Using HSE06@PBE in GPAW, we looked for the biaxial strain in its plane at which the band gap of Bi2TeSe2 (single layer) comes to 1.590 eV, allowing a deviation of 0.010 eV. The geometries used here come from earlier relaxations with PBE. Calculations are available only at -1.5, -0.75, 0, +0.75 and +1.5 %, so the answer is limited to these settings.

A first calculation at +0.75 % yields 1.542 eV. Since the value is too low and one run cannot tell which way to go, we checked -0.75 % as well and found 1.647 eV. The last two runs, joined by a straight line, suggest roughly +0.06 %, and the nearest setting we could use, 0 %, yields 1.593 eV. The target, 1.590 eV, is thus reached within the tolerance after three runs, and the search ends.